Which strain along [010] under uniaxial stress gives ZnSiO3 (Imm2) a volume per atom of 9.095 Å³, within 0.007 Å³? Calculations with rigid-ion Morse in LAMMPS will tell us. Here the choice is fixed in advance: a run is possible at -3, -2, -1 and 0 % and at no other setting.

We start at -3 % and get 8.958 Å³. So far the result is too low. We know that stretching a crystal usually gives it more volume. That points us to -2 %, which comes out at 9.001 Å³. If the change were linear, the target would be at about +0.2 %. Nearest to that is 0 %, and the run there gives 9.092 Å³. So we are within the tolerance of the target and can stop here.